**Ba2CuO3 (Immm): transverse strain as a function of strain along [010] under uniaxial stress**

A search was made for the strain along [010] under uniaxial stress that brought the transverse strain of Ba2CuO3 (Immm) to 0.32 %, within 0.07 %, using calculations with PBEsol in VASP 6.6.1. The calculations were restricted to -2.4, -1.2, +1.2 and +2.4 %, and no other settings were available.

A first calculation was carried out at +2.4 % and gave -0.64 %. The current value was too low, and because a crystal that is stretched in one direction usually shrinks across it, the search turned to the side this implied. At -1.2 % the result was 0.35 %. As this was within the tolerance, the search stopped at that point. Exactly 0.32 % would be reached, by interpolation between the runs, at about -1.09 %.